I want to find, among 13 films that contain nitrogen, one with a minimum direct gap of 3.073 eV, within 0.060 eV. I compute the candidates one after another with PBEsol in the unnamed code.

The table below lists the mean nearest-neighbour distance of each candidate, taken from earlier calculations.

```json
[
  {"candidate": "CdGeN2(010)", "crystal structure": "Pna2_1", "film": "10.3 Å", "mean nearest-neighbour distance (Å)": 1.92},
  {"candidate": "YAl4N5(100)", "crystal structure": "C2/m", "film": "13.0 Å", "mean nearest-neighbour distance (Å)": 1.97},
  {"candidate": "Si2N2O(010)", "crystal structure": "Cmc2_1", "film": "8.3 Å", "mean nearest-neighbour distance (Å)": 1.65},
  {"candidate": "ScN(110)", "crystal structure": "zinc blende", "film": "8.6 Å", "mean nearest-neighbour distance (Å)": 2.04},
  {"candidate": "In6PN5(10-10)", "crystal structure": "P31m", "film": "10.9 Å", "mean nearest-neighbour distance (Å)": 2.15},
  {"candidate": "ZnAlNO(100)", "crystal structure": "Pca2_1", "film": "13.7 Å", "mean nearest-neighbour distance (Å)": 1.84},
  {"candidate": "AlGaAsN(11-20)", "crystal structure": "P3m1", "film": "7.0 Å", "mean nearest-neighbour distance (Å)": 2.01},
  {"candidate": "NaLi2Sc3N3Cl3(010)", "crystal structure": "Cm", "film": "5.0 Å", "mean nearest-neighbour distance (Å)": 2.07},
  {"candidate": "Y2GaInN4(11-20)", "crystal structure": "R-3m", "film": "8.4 Å", "mean nearest-neighbour distance (Å)": 2.12},
  {"candidate": "ScAlGaN3(11-20)", "crystal structure": "P3m1", "film": "4.8 Å", "mean nearest-neighbour distance (Å)": 1.88},
  {"candidate": "In2AsN(11-20)", "crystal structure": "R3m", "film": "5.8 Å", "mean nearest-neighbour distance (Å)": 2.24},
  {"candidate": "In2PN(110)", "crystal structure": "Pmc2_1", "film": "13.3 Å", "mean nearest-neighbour distance (Å)": 2.22},
  {"candidate": "ScInN2(010)", "crystal structure": "Cm", "film": "8.9 Å", "mean nearest-neighbour distance (Å)": 2.07}
]
```

In earlier results for films that contain nitrogen, the ones with a larger mean nearest-neighbour distance have mostly shown a smaller minimum direct gap. This guides which candidate I try next.

For the first candidate, AlGaAsN(11-20), the result is 0.921 eV.

With the result below the target, I go to a smaller mean nearest-neighbour distance and calculate Si2N2O(010) (1.65 Å). It gives 3.109 eV.

The target of 3.073 eV is met by Si2N2O(010), with 3.109 eV. This concludes the search after two runs.